Which of 10 films with (110) faces has a maximum atomic spin moment of 2.963 μB, within 0.090 μB? The maximum atomic spin moment is calculated with PBE in SIESTA, one candidate at a time. Before the property calculations, each structure was relaxed with PBEsol.

Values of density of states near the Fermi level from earlier calculations are available for all candidates and are shown in the following table.

```
candidate	crystal structure	film	DOS within 0.2 eV of the Fermi level (states/eV per atom)
Fe(110)	bcc	9.8 Å	1.122
NiAg(110)	CsCl type	4.2 Å	1.671
FeCo2Ge(110)	Heusler	8.0 Å	0.521
AlCoCu(110)	half-Heusler	3.9 Å	0.970
CoNiCu(110)	I4mm	7.0 Å	1.062
MnAlAu2(110)	Heusler	8.9 Å	0.435
Ni6AuPd(110)	–	8 Å, Au at the surface	1.622
AlFe(110)	CsCl type	10.1 Å	0.970
FeNi(110)	P4/mmm	3.4 Å	1.312
Fe2Co3Ni(110)	Pmm2	8.1 Å	1.081
```

The search draws on a trend seen earlier for films with (110) faces: a higher density of states near the Fermi level mostly comes with a smaller maximum atomic spin moment.

First, MnAlAu2(110) is calculated. Its maximum atomic spin moment is 4.276 μB.

Too high. Next is AlCoCu(110), whose density of states near the Fermi level is higher at 0.970 states/eV per atom. Result: 0.878 μB.

Joining the last two results by a straight line gives a density of states near the Fermi level of roughly 0.642 states/eV per atom. Among those left, FeCo2Ge(110) is nearest at 0.521 states/eV per atom. It yields 3.019 μB.

This is the crystal the search was looking for.